Which of 10 crystals of three elements has a minimum direct gap of 0.84 eV, within 0.10 eV? Candidates are calculated one after another with HSE06 in VASP. Structures relaxed beforehand with r2SCAN were used.

Each candidate is listed below together with its known mean atomic mass.

| candidate | mean atomic mass (u) |
|---|---|
| AlInAs2 (R3m) | 73 |
| GeSn3O8 (Pmmm) | 46 |
| Ti3SiO8 (Pm) | 25 |
| YCuS2 (P-4m2) | 54 |
| Si4Ge11Sn (Pm) | 64 |
| Ca5Se4S (Immm) | 55 |
| YGaN2 (C2/m) | 47 |
| LiZnSb (half-Heusler) | 65 |
| In4SbAs3 (Cm) | 101 |
| LiGaTe2 (I4/mcm) | 83 |

In choosing among the candidates, use is made of the observation that, for crystals of three elements, a higher mean atomic mass mostly goes with a smaller minimum direct gap.

A minimum direct gap of 0.24 eV is obtained for In4SbAs3, the first candidate. Too low. A lower mean atomic mass is chosen next, that of LiGaTe2 (83 u), which yields 0.83 eV. With two runs made in total, this crystal is identified as the one sought.